## Finding the pressure that gives Ag4Bi (Ccce) a target lattice parameter c

The task is to find the pressure at which Ag4Bi (Ccce) has a lattice parameter c of 5.0130 Å, to within 0.0020 Å. The calculations use PBE in VASP 6.6.1. The available settings are 0, 0.5, 1 and 1.5 GPa, and no others can be used for a run.

At 0.5 GPa, the starting point, the result is 5.0022 Å.
At this point the value is too low. Recall that pressure usually shortens the lattice parameters. Following this, we move to 0 GPa, which gives 5.0129 Å.
That is within the tolerance, and the search ends here.